Target: a band gap of 5.4 eV (within 0.1 eV) among 15 crystals that contain boron. Candidates are calculated one at a time with r2SCAN+D4 using the unnamed code.

The table lists the volume per atom of every candidate, taken from earlier calculations.

```
candidate         volume per atom (Å³)
GaBAsN (P-6m2)                    17.5
B2PN (Pmn2_1)                      8.6
B2Te5 (I4/m)                      26.6
AlB2As3 (P-6m2)                   18.2
GaBSbN (P-6m2)                    19.0
BP (zinc blende)                  11.5
BP (wurtzite)                     11.6
AlB2N3 (P-6m2)                    11.0
Al2BN3 (Cmc2_1)                    8.7
B3P2N (Cmc2_1)                     9.5
InBAs2 (R3m)                      20.5
AlBAs2 (R3m)                      18.1
AlB3N4 (Imm2)                      9.9
CuBC4N4 (P-43m)                   15.5
Ga2BP3 (Imm2)                     16.9
```

The candidates are crystals that contain boron. Earlier results for crystals that contain boron indicate that a larger volume per atom mostly comes with a smaller band gap, and this guides which candidate is tried.

The search begins with AlB2N3, whose band gap comes out at 0.0 eV. Below target, so a smaller volume per atom is needed. Al2BN3, at 8.7 Å³, gives 5.4 eV. With this result the crystal meets the target of 5.4 eV, after two runs in all.